Target maximum atomic spin moment in crystals that contain europium

We search 11 crystals that contain europium for a maximum atomic spin moment of 7.004 μB, within 0.010 μB. One candidate is calculated at a time, with PBEsol in the unnamed plane-wave code. Earlier calculations provide the volume per atom for all candidates, as listed here.

| candidate | structure | volume per atom (Å³) |
|---|---|---|
| Eu2Al5GaPt2 | Amm2 | 19.4 |
| La3Eu3Ga2O10 | Fmm2 | 14.1 |
| EuIn2As2 | P6_3/mmc | 26.9 |
| EuC6 | P6_3/mmc | 10.8 |
| Eu2HgTe2Se | I4/mmm | 30.2 |
| Eu6InAg | P-6m2 | 30.5 |
| EuMnCoAs2 | I-4m2 | 16.3 |
| KEuHfNbO6 | P4/nmm | 13.2 |
| Eu6InCd | P-6m2 | 31.1 |
| SrEuMg4Sb4 | P2/m | 29.0 |
| EuAlGe | P-6m2 | 22.2 |

In earlier results for crystals that contain europium, the volume per atom and the maximum atomic spin moment mostly rise together. A larger volume per atom points to a larger maximum atomic spin moment. This guides the search.

First we calculate KEuHfNbO6. The maximum atomic spin moment is 6.675 μB. This falls short. The next candidate, SrEuMg4Sb4, has a larger volume per atom of 29.0 Å³. Its result is 6.844 μB. Below the target, so we move to a larger volume per atom. Eu6InCd has 31.1 Å³ and gives 7.009 μB. This crystal meets the target of 7.004 μB. The search ends here.